This search seeks the biaxial strain in the (001) plane at which the density of BaTiO3 (cubic perovskite) equals 5.991 g/cm³ within 0.010 g/cm³, computed with SCAN in VASP. The accessible settings are restricted to -1.2, 0, +1.2 and +2.4 %.

The run at 0 % returns 6.077 g/cm³.

The current value is too high, and stretching a crystal usually lowers its density. The search therefore moves to +1.2 %, with 5.984 g/cm³.

This meets the target of 5.991 g/cm³ within tolerance, ending the search after two runs.

Between the runs, interpolation gives about +1.11 % for exactly 5.991 g/cm³.